This memo tracks a search on SnSeS (P3m1). The biaxial strain in the (0001) plane is varied until the minimum direct gap is 1.559 eV within 0.030 eV. All runs use HSE06@PBE in GPAW. All geometries come from a prior relaxation with PBE+D3(BJ). Runs are possible at -1.5, -0.75, 0, +0.75 and +1.5 % only.

The first run is at +0.75 %. It gives 1.777 eV. Too high, and one point cannot show the trend. Second run at +1.5 %: 1.571 eV. That meets the target of 1.559 eV within the tolerance. No further runs are needed.